# A search among crystals that contain oxygen for a chosen minimum direct gap

Which of 9 crystals that contain oxygen has a minimum direct gap of 0.931 eV, within 0.090 eV? To find out, the minimum direct gap is calculated with MS0 in VASP 6.6.1 for one candidate at a time. The table below lists the formation energy of each candidate, as known from earlier calculations.

| candidate | formation energy (eV/atom) |
|---|---|
| YGaO3 (R-3c) | −2.87 |
| SrTaNO2 (P4mm) | −2.48 |
| TiGeO4 (I-4m2) | −2.52 |
| ZrTiO4 (I-4m2) | −3.48 |
| CuScO2 (P6_3/mmc) | −2.55 |
| WMoO6 (P4/n) | −2.08 |
| ScGaO3 (R-3c) | −2.72 |
| TiSiO4 (I-4m2) | −2.97 |
| Mg3Cd2O5 (R-3m) | −2.12 |

For crystals that contain oxygen, earlier results indicate that the minimum direct gap is mostly smaller where the formation energy is higher. The choice of candidates follows this trend. Starting with ScGaO3, we obtain a minimum direct gap of 4.295 eV. To bring the value down, the next candidate is Mg3Cd2O5, with a higher formation energy, namely −2.12 eV/atom. Its result is 2.217 eV. The result lies above the target, and we therefore turn to a crystal with a higher formation energy: WMoO6, whose formation energy is −2.08 eV/atom. It gives 0.945 eV. The result agrees with the target within the tolerance, so the search ends with this crystal.